Using VASP with mBJ, we go through 11 crystals of space group P3m1, one at a time, to find an effective hole mass of 0.837 mₑ within 0.020 mₑ. We took structures that had already been relaxed with r2SCAN.

Here is the minimum direct gap of each candidate, as found in earlier calculations.

```
candidate   minimum direct gap (eV)
Cd4Hg2SeS5                     1.03
LaLuO3                         4.92
ZnCdTe2                        1.87
Zn4CdS5                        2.81
Zn4Te2SeS                      1.77
Cd4Te2SeS                      1.34
AlGaInSb3                      0.49
Cd3Hg3SeS5                     1.15
CdZnS2                         2.62
YScAlN3                        2.37
AlGa4InN6                      1.88
```

Among crystals of space group P3m1, a larger minimum direct gap has mostly gone with a larger effective hole mass in earlier results, which helps us decide what to try.

First up is Cd4Hg2SeS5. Its effective hole mass is 0.426 mₑ.

Since the result is below the target, we pick a crystal with a larger minimum direct gap, namely YScAlN3 (2.37 eV). It gives 0.504 mₑ.

Too low. We move to Zn4CdS5, whose minimum direct gap is larger at 2.81 eV, and get 0.884 mₑ.

From a straight line through the last two points, the target should sit at a minimum direct gap of about 2.76 eV. CdZnS2, at 2.62 eV, is the closest one left and gives 0.849 mₑ.

That lies close enough to 0.837 mₑ, so this is the crystal the search was meant to find.